This example shows how to search for the share of Mg replaced by Cd that brings the lattice parameter a of Mg4SiSnO8 (F-43m) to 8.345 Å, within 0.030 Å. Each run is a PBEsol calculation in the unnamed plane-wave code. You cannot pick any setting you like, though. A run can be carried out at 0, 25, 50, 75 and 100 % only.

A first run at 25 % returns 8.529 Å.

We are above the target, and we cannot tell from one result which way to go. A run at 75 % gives 8.812 Å.

The result moved away from the target, so we turn round and try 0 %, which gives 8.359 Å.

That falls within the tolerance, and the search is complete.